Candidates: 10 crystals that contain scandium. Wanted: a transverse speed of sound of 3.89 km/s, tolerance 0.10 km/s. The transverse speed of sound is computed candidate by candidate with PET-OMAD-S in UPET.

The mean nearest-neighbour distance of each candidate is known from earlier calculations. The table below lists them.

| candidate | structure | mean nearest-neighbour distance (Å) |
|---|---|---|
| Sc2Al2InN5 | C2/m | 2.115 |
| Sc5GaN6 | P-6m2 | 2.110 |
| ScGaInN3 | P-3m1 | 2.208 |
| Sc3InB | Pm-3m | 2.510 |
| Y2Sc3GaN6 | R3 | 2.086 |
| ScB2C2 | P4/mbm | 1.707 |
| Sc3Au2Pt | P-3m1 | 2.835 |
| ScInS2 | P6_3/mmc | 2.694 |
| ScAlIr2 | P4/mmm | 2.674 |
| YSc3P4 | R-3m | 2.656 |

Earlier results for crystals that contain scandium show a trend. Those with a larger mean nearest-neighbour distance mostly have a lower transverse speed of sound. This guides the choice of the next candidate.

1. Candidate 1 is ScAlIr2. The calculated transverse speed of sound is 2.81 km/s.
2. That is too low. Next comes a crystal with a smaller mean nearest-neighbour distance: Sc3InB, at 2.510 Å. It gives 3.29 km/s.
3. By a straight line through the last two points, the target lies at a mean nearest-neighbour distance of about 2.305 Å. The next pick is ScGaInN3 (2.208 Å), which gives 3.88 km/s.

This is the crystal that was looked for. The search ends here.